We seek the pressure at which AlAgTe2 (I-42d) has a lattice parameter a of 6.2251 Å, within 0.0080 Å. The answer comes from HSE06 calculations in VASP. We can compute results at 0, 1.5, 3 and 4.5 GPa, and at no other setting.

The first run, at 0 GPa, gives 6.3803 Å. The value so far is too high. It is known that pressure usually shortens the lattice parameters. The next run therefore used 3 GPa and gave 6.2645 Å. A linear estimate from the last two runs points to about 4.0 GPa. We run the closest setting, 4.5 GPa, and get 6.2195 Å. This is close enough to the target of 6.2251 Å. The search stops here.

The following table gives every run, in the order of calculation.

```
pressure (GPa),a (Å)
0,6.3803
3,6.2645
4.5,6.2195
```